**On the biaxial strain in the (100) plane required for a prescribed minimum direct gap of Na4B2O5 (C2/c)**

At which biaxial strain in the (100) plane does the minimum direct gap of Na4B2O5 (C2/c) attain 4.215 eV, within a tolerance of 0.010 eV? This question is addressed by r2SCAN calculations in VASP. Prior to these calculations, all structures had been relaxed using PBE. Calculations could be carried out only at -1, 0, +1 and +2 %.

The search starts at 0 % and returns 4.303 eV.

This value is too high, and since a single run does not indicate the direction of change, a second run is made at +1 %. It gives 4.214 eV. This falls within the tolerance, and the search is accordingly concluded.